Among 9 crystals that contain iron, the search looks for a mean nearest-neighbour distance of 2.007 Å, within 0.030 Å. Each candidate receives its own calculation with PBE in Quantum ESPRESSO 7.5. Each candidate comes with a known mean atomic mass, given below.

```
candidate	structure	mean atomic mass (u)
Fe13Co3	P4/mmm	56.42
Fe2Ni5Ir	I4/mmm	74.67
SrFe2As2	I4/mmm	69.83
AlFeBi2O6	R3	59.68
FeNiSi2O6	R-3	26.67
TiFeO3	R32	30.34
Sr4Fe2NiPtO12	I4/mmm	45.40
LiFePO4	R-3	22.54
FeCo3S8	R-3	40.76
```

Earlier results for crystals that contain iron show that those with a higher mean atomic mass mostly have a larger mean nearest-neighbour distance. This guides the choice of candidates.

1. Sr4Fe2NiPtO12 comes first and gives 2.075 Å.
2. The result exceeds the target. The search moves to a lower mean atomic mass and takes FeCo3S8 (40.76 u), which gives 2.212 Å.
3. Against the rule of thumb, FeCo3S8 lands further from the target. The mean atomic mass is not all that counts. Since the value lies above the target, the search picks TiFeO3, whose mean atomic mass of 30.34 u is lower. It gives 1.990 Å.

With this match, the search concludes after three runs.